## Selecting from crystals of space group P-6m2 a crystal of given density of states near the Fermi level

The question is which of 8 crystals of space group P-6m2 has a density of states near the Fermi level of 0.60 states/eV per atom, to within 0.02 states/eV per atom. The density of states near the Fermi level is calculated for one candidate at a time with FLEUR at the LDA (VWN) level. The geometries used here are those obtained from an earlier relaxation with r2SCAN+D3(BJ).

For each candidate, the mean atomic mass is available beforehand, as shown below.

```
candidate   mean atomic mass (u)
ZnSiN2                        30
SiSnN2                        44
ReMoSe2S2                     84
TaBiP2Cl2                     87
ReWSe2S2                      99
ScTaP2Cl2                     60
YNbTe2Se2                     99
NbTlTe2Se2                   118
```

The choice is guided by earlier results for crystals of space group P-6m2, in which the density of states near the Fermi level is mostly higher where the mean atomic mass is higher.

We begin with YNbTe2Se2, which gives 0.98 states/eV per atom. As the result exceeds the target, the next candidate should have a lower mean atomic mass. SiSnN2, with 44 u, yields 0.53 states/eV per atom. Joining the last two results by a straight line suggests a mean atomic mass near 53 u. Among those left, ScTaP2Cl2 (60 u) is the nearest and gives 0.60 states/eV per atom. As the value lies within the tolerance of the target, this crystal is the one sought, found after three runs.